Searching crystals of space group I-42d for a given elastic constant C13

Out of 11 crystals of space group I-42d, which one has an elastic constant C13 of 11 GPa, within 2 GPa? We calculate elastic constant C13 one candidate at a time with PET-OMat-S in UPET. From earlier calculations we already know the volume per atom for every candidate. The table lists them.

```
candidate  volume per atom (Å³)
NaGaSe2                    27.7
LiInSe2                    27.1
SnSe2                      34.6
CuInS2                     21.7
Zn2TeSe                    26.5
GeSe2                      30.0
InBN2                       9.8
MgHgTe2                    35.6
LiGaTe2                    30.8
MgHfAs2                    28.0
CdSnAs2                    29.6
```

So to pick the next candidate, we lean on what earlier results show for crystals of space group I-42d: those with a larger volume per atom mostly have a lower elastic constant C13.

We begin with CuInS2 and get an elastic constant C13 of 55 GPa. Since the result is above the target, we pick MgHfAs2 with its larger volume per atom of 28.0 Å³. That gives 47 GPa. Too high. Next is SnSe2, whose volume per atom is larger at 34.6 Å³, and it gives 11 GPa. So this is the crystal we were looking for.